### Pressure required for a target mean nearest-neighbour distance in BaSrRu2O6 (Imm2)

The question addressed is at which pressure the mean nearest-neighbour distance of BaSrRu2O6 (Imm2) comes to 2.135 Å, within 0.003 Å. It is answered with MACE-MPA-0 calculations in MACE 0.3.16. Runs are possible only at the following settings: 0, 5, 10 and 20 GPa.

The first run, at 10 GPa, gives 2.098 Å. Because pressure usually brings the atoms closer together, and the value so far is too low, the search was moved to 5 GPa. A value of 2.115 Å was found. The last two runs, joined by a straight line, point to about -0.9 GPa. The nearest setting that can be used is 0 GPa, where 2.135 Å is found. This lies within the tolerance of the target, and the search is stopped here.

A complete list of the runs, in the order in which they were carried out, is given below.

```
pressure (GPa)  mean nearest-neighbour distance (Å)
10                                            2.098
5                                             2.115
0                                             2.135
```